Among 15 films with (111) faces, a crystal with a maximum atomic spin moment of 0.565 μB within 0.100 μB is sought. The maximum atomic spin moment is calculated for one candidate at a time, with PBE in FLEUR MaX-R8.1. Structural relaxation had been carried out separately, with PBEsol, prior to these calculations.

Values of density of states near the Fermi level from earlier calculations are available for all candidates. They are given below.

```
candidate,crystal structure,film,DOS within 0.2 eV of the Fermi level (states/eV per atom)
VPt3(111),Cu3Au type,8.9 Å,1.15
Fe3Ni2Mo3(111),–,"8 Å, Mo at the surface",1.11
Fe3Pt(111),Cu3Au type,10.6 Å,1.23
Mn2Ni3Pd3(111),–,"8 Å, Pd at the surface",1.07
Ni3Cu(111),Cu3Au type,4.0 Å,1.34
CuRu3(111),Cu3Au type,8.6 Å,1.66
Fe2Co3Si4(111),–,"9 Å, Fe at the surface",0.37
MnPt3(111),–,"9 Å, Mn at the surface",0.97
Mn2Co3Ni3(111),–,"8 Å, Co at the surface",1.24
Fe(111),bcc,10.5 Å,1.15
Ni3Au2(111),–,"10 Å, Au at the surface",1.19
La2MnGa6(111),–,"10 Å, Ga at the surface",0.60
AlFe3(111),Cu3Au type,6.2 Å,1.17
Co(111),fcc,6.0 Å,1.25
FePd3(111),Cu3Au type,8.8 Å,0.82
```

Earlier results for films with (111) faces show that those with a higher density of states near the Fermi level mostly have a smaller maximum atomic spin moment. For films with (111) faces, this is used to guide the choice. The search starts with FePd3(111), which gives 3.312 μB. With the result too high, CuRu3(111) is calculated next, as its density of states near the Fermi level of 1.66 states/eV per atom is higher. The value obtained is 0.331 μB. As the last value lies below the target, Ni3Cu(111), with a lower density of states near the Fermi level of 1.34 states/eV per atom, follows. It yields 0.587 μB. This is the crystal that was looked for. The search is concluded after three runs.